Band gap of Sn2SeS3 (P3m1) as a function of biaxial strain in the (0001) plane

For Sn2SeS3 (P3m1), the biaxial strain in the (0001) plane is sought at which the band gap equals 0.97 eV to within 0.01 eV. The runs are done with G0W0@LDA in ABINIT. All calculations use crystal structures relaxed previously with PBE+D3(BJ). Runs are available only at -1, -0.5, 0, +0.5 and +1 %.

The first run, at -1 %, gives 0.82 eV.

With the extreme setting, the first result was too low. The search therefore continued on the one remaining side with 0 %, which gave 0.90 eV.

A linear estimate from the last two results puts the target near +0.87 %. The closest setting is +1 %, which gives 0.97 eV.

The target of 0.97 eV is met within the tolerance, and the search is complete.